## The transverse speed of sound of crystals that contain aluminium: a search for a given value

To identify which of 10 crystals that contain aluminium reaches a transverse speed of sound of 6.27 km/s within 0.05 km/s, the transverse speed of sound is calculated candidate by candidate with PET-OMat-S as implemented in UPET. The following table gives the mean atomic mass of every candidate, which is known in advance.

```
candidate             mean atomic mass (u)
Sc2AlRu (P4/mmm)                        54
AlRu2Mo3 (P4/mmm)                       86
ScAl2In3N6 (P31m)                       44
Nb3AlAgMo3 (Pmm2)                       88
Al3Ni2Ru (P4/mmm)                       50
AlNi2Cu2IrMo2 (Pmmm)                    82
RbAl6Au4 (P-6m2)                        94
Ti2AlSb (Pmmm)                          61
Al3Sb2As (P3m1)                         67
AlN (zinc blende)                       20
```

Among crystals that contain aluminium, a higher mean atomic mass has been found in earlier results to go mostly with a lower transverse speed of sound, and the selection was guided accordingly.

Calculation of AlRu2Mo3 as the first candidate yields 3.07 km/s. The result lies below the target. Accordingly, AlN, whose mean atomic mass of 20 u is lower, is calculated next and gives 6.26 km/s. This crystal is therefore the one that was sought, and the search was concluded after two runs.